We determine, with PBEsol in VASP, the pressure at which Co2NiRuSi8 (R3m) attains a mean nearest-neighbour distance of 2.288 Å to within 0.001 Å. The accessible settings are restricted to 0, 2.5, 5 and 7.5 GPa.

A first calculation at 0 GPa yields 2.298 Å.

The value is too high. Since pressure usually brings the atoms closer together, the next setting is 2.5 GPa, which gives 2.288 Å.

The result lies within tolerance, so the search stops after two runs.